### Setting the volume per atom of ScGa2InO6 (R3) through the biaxial strain in the (0001) plane

Which biaxial strain in the (0001) plane gives ScGa2InO6 (R3) a volume per atom of 10.63 Å³, within 0.02 Å³? Runs with r2SCAN in the unnamed plane-wave code settle the question. Calculations are available only at the following settings: -3, -2, -1 and 0 %.

The run at 0 % comes first and gives 10.88 Å³.

Because stretching a crystal usually gives it more volume and the value so far is too high, -1 % is the setting to try next. It gives 10.76 Å³.

By a linear estimate, the target lies at about -2.1 %. The next run uses the nearest available setting, -2 %, and gives 10.63 Å³.

The value falls inside the tolerance around the target, 10.63 Å³, and the search ends.